Calculations in VASP with PBEsol are used here. They should find the biaxial strain in the (0001) plane at which Si3GeC4 (P3m1) reaches an electronic permittivity of 7.40, within 0.01. The choice of settings is fixed. Calculations can be done at -0.75, 0, +0.75 and +1.5 %, and at no other values.

The search begins at -0.75 %, with a result of 7.36.

At the end of the range, the first run gave a value that is too low. That leaves settings on one side only. Next is 0 %, which gives 7.40.

That is close enough to 7.40. The search stops after two runs.